Which of the films with (11-20) faces has the wanted electron affinity?

Which of 10 films with (11-20) faces has an electron affinity of 2.877 eV, within 0.060 eV? I calculate the electron affinity with PBE in VASP, one candidate at a time. Earlier calculations give the band gap of each candidate, listed in the table below.

| candidate | crystal structure | film | band gap (eV) |
|---|---|---|---|
| LuYO3(11-20) | P-3m1 | 3.6 Å | 2.698 |
| InCuO2(11-20) | R-3m | 5.0 Å | 0.328 |
| Al2O3(11-20) | R-3c | 7.2 Å | 3.179 |
| Al3InP4(11-20) | P3m1 | 4.0 Å | 2.157 |
| BaGeF6(11-20) | R-3m | 3.7 Å | 5.836 |
| GaCuS2(11-20) | P3m1 | 7.6 Å | 0.839 |
| Pb4TeSeS2(11-20) | R3m | 4.4 Å | 1.589 |
| MgCd2O3(11-20) | P3m1 | 8.7 Å | 0.914 |
| SiPbC2(11-20) | P6_3mc | 6.8 Å | 0.479 |
| Y4CdAs4S(11-20) | R3m | 4.5 Å | 0.892 |

Within films with (11-20) faces, the earlier data show that a larger band gap usually means a smaller electron affinity. This guides which crystal I look at next.

For Y4CdAs4S(11-20), the first crystal I calculate, the result is 3.982 eV. The result lies above the target. Next I take Al2O3(11-20), with a larger band gap of 3.179 eV, and obtain 3.744 eV. That is too high, so I turn to a crystal with a larger band gap: BaGeF6(11-20), whose band gap is 5.836 eV. It gives 2.906 eV. This is the crystal I was looking for, so the search ends here.